**Which of the crystals that contain selenium has the mean nearest-neighbour distance we want**

Among 12 crystals that contain selenium, is there one whose mean nearest-neighbour distance comes to 2.79 Å, within 0.02 Å? The mean nearest-neighbour distance of each candidate is worked out in turn, using r2SCAN+rVV10 in VASP 6.6.1.

The table below gives the mean atomic mass, already known, for each of the candidates.

```
candidate           mean atomic mass (u)
NbSnSe3S (P3m1)                     80.1
BiSbTe2Se (R3m)                    133.0
HfPt2SnSe8 (P2/m)                  109.9
Pt3Te2Se2S2 (P3m1)                 118.1
TlBiSe2 (R-3m)                     142.8
Ga3BiTe2Se4 (Cm)                    98.9
Bi2Se2S (R-3m)                     121.6
SnSe (Cmcm)                         98.8
SnSe (P4_2/mmc)                     98.8
HfSeS (Pm)                          96.5
Zr3WTe7Se (Pm)                     119.1
TiSn2Se2S4 (Cm)                     63.5
```

Earlier results for crystals that contain selenium show that those with a higher mean atomic mass mostly have a larger mean nearest-neighbour distance as well, which helps to guide the choice. For NbSnSe3S, the first crystal calculated, the mean nearest-neighbour distance is 2.63 Å. The result falls short, pointing to a crystal with a higher mean atomic mass. We take SnSe (Cmcm), at 98.8 u, and obtain 2.71 Å. A straight line through the last two results puts the target at a mean atomic mass of about 117.5 u. The nearest of the remaining candidates is Pt3Te2Se2S2, at 118.1 u, and it gives 2.53 Å. The result for Pt3Te2Se2S2 is further from the target than before, against the rule of thumb, which means the mean atomic mass does not tell the whole story. The search goes on regardless. To bring the value up, the next choice has a higher mean atomic mass: TlBiSe2, at 142.8 u, giving 3.03 Å. A linear estimate from the two latest results places the target at about 130.9 u in mean atomic mass. BiSbTe2Se, at 133.0 u, is the closest remaining candidate, giving 3.02 Å. That is too high, so the next candidate should have a lower mean atomic mass: Zr3WTe7Se, with 119.1 u. It gives 2.79 Å. With that result, the search has found its crystal, after six runs.